We look for the biaxial strain in the (001) plane that brings the density of ZrTi6N7 (C2/m) to 6.05 g/cm³, within 0.01 g/cm³, using GFN1-xTB calculations in tblite. Runs are possible only at the following settings: -1.5, -0.75, 0, +0.75 and +1.5 %.

A first run at -1.5 % yields 6.22 g/cm³.
So far the value is too high, and stretching a crystal usually lowers its density. Hence the next run uses 0 %. Result: 6.11 g/cm³.
A straight line through the last two runs reaches the target at about +0.82 %. The nearest available setting is +0.75 %, which gives 6.05 g/cm³.
This lies within the tolerance of the target, so no further run is needed. Total: three runs.